# Matching a required effective hole mass within crystals that contain selenium

We search 8 crystals that contain selenium for an effective hole mass of 0.30 mₑ within 0.03 mₑ, running MS0 in VASP 6.6.1 on one candidate after another.

Earlier calculations supply the band gap for every candidate. The table collects these values.

| candidate | structure | band gap (eV) |
|---|---|---|
| Hf3TiSe8 | P1 | 0.60 |
| HfTiSe4 | P2_1 | 0.47 |
| GeSnSeS | R3m | 0.37 |
| HfTi3Se8 | P1 | 0.39 |
| Al2AgAsSe2 | I-4m2 | 1.44 |
| WMoSe6 | P4/n | 0.80 |
| NaBeAgSnSe4 | I-4 | 0.59 |
| Sc2AgAsSe2 | I-4m2 | 1.26 |

Earlier results show a trend within crystals that contain selenium. A larger band gap mostly comes with a larger effective hole mass, which points to the next candidate. The search begins with HfTi3Se8. Its effective hole mass comes out at 0.36 mₑ. That is too high, so the next candidate has a smaller band gap: GeSnSeS, at 0.37 eV. It gives 0.29 mₑ. That value meets the target, which identifies this crystal and ends the search.